# Screening crystals that contain barium for a target Debye temperature

Among 10 crystals that contain barium, we look for one whose Debye temperature lies within 6.0 K of 201.8 K. The calculations use UPET 0.3.1 at the PET-OMAD-S level, one candidate at a time.

Below, the candidates are listed together with their mean atomic mass, which is known beforehand.

| candidate | structure | mean atomic mass (u) |
|---|---|---|
| Ba3Se2S | Immm | 100.3 |
| Ba2SbCl | R-3m | 108.0 |
| Ba2Ge5Sn | Amm2 | 94.6 |
| BaAl4 | I4/mmm | 49.1 |
| Ba2SrAl3Ge3H3 | R3 | 55.3 |
| BaGe2Sn | Cmcm | 100.3 |
| Ba2Mg4Bi3As | Cm | 107.4 |
| BaSrWMoO8 | I-4 | 52.7 |
| Ba2TeSe | P4/mmm | 120.3 |
| Ba2TiSnO6 | Fm-3m | 53.7 |

In earlier results for crystals that contain barium, crystals whose mean atomic mass is higher mostly have a Debye temperature that is lower. This trend steers the search.

We begin with Ba2TeSe, which gives 183.4 K.

The last result is short of the target, so the search moves to Ba2SbCl, which has a lower mean atomic mass (108.0 u). It returns 163.0 K.

Unexpectedly, Ba2SbCl moves the result away from the target, indicating that more than the mean atomic mass is at work. Further candidates are therefore calculated. Since the value is too low, Ba3Se2S is tried next because of its lower mean atomic mass of 100.3 u. Its result is 214.4 K.

Since the value is too high, Ba2Mg4Bi3As is tried next because of its higher mean atomic mass of 107.4 u. Its result is 204.6 K.

That matches the target within the tolerance, and the search stops.